Which of 11 crystals that contain lead has a volume per atom of 27.666 Å³, within 0.800 Å³? We calculate the volume per atom one candidate at a time with PBEsol in Quantum ESPRESSO 7.5. The candidates and their known mean atomic mass are as follows.

| candidate | mean atomic mass (u) |
|---|---|
| LaTiPb (P6_3/mmc) | 131 |
| LiPbH3 (cubic perovskite) | 43 |
| SnPb (F222) | 163 |
| PbZrO3 (Cmcm) | 69 |
| Cs2GePbCl6 (Fm-3m) | 76 |
| Cs2PbO3 (Cmcm) | 87 |
| Pb5Se4S (R-3m) | 138 |
| CaTi2PbO6 (R3m) | 44 |
| TaPb2BiO6 (P4/mmm) | 90 |
| CsPbI3 (cubic perovskite) | 144 |
| NaPbO2 (P4/mmm) | 66 |

For crystals that contain lead, earlier results suggest that the volume per atom is mostly larger where the mean atomic mass is higher, and the search follows this trend.

We start with LaTiPb, which gives 24.413 Å³. The value is too low, and CsPbI3, having a higher mean atomic mass of 144 u, is therefore examined. It gives 49.145 Å³. The last two results point, on a straight line, to a mean atomic mass of about 133 u. The nearest remaining crystal is Pb5Se4S, with 138 u, giving 27.761 Å³. The calculation for Pb5Se4S gives 27.761 Å³ and meets the target, so the search ends after three runs.